The question addressed here is what biaxial strain in the (001) plane gives TiS3 (P2_1/m) a volume per atom of 17.973 Å³, to within 0.040 Å³. Each step is a calculation with PBE+D3(BJ), carried out in VASP. The available settings are limited to -1.5, -0.75, 0, +0.75 and +1.5 %.

A first calculation at 0 % returns 17.768 Å³. The current value is too low, and stretching a crystal usually gives it more volume. The search therefore continued with +1.5 %, which produced 18.187 Å³. A straight line through the last two runs reaches the target at about +0.73 %. The nearest available setting is +0.75 %, which gives 17.978 Å³. This is within the tolerance of the target, so the search ends here.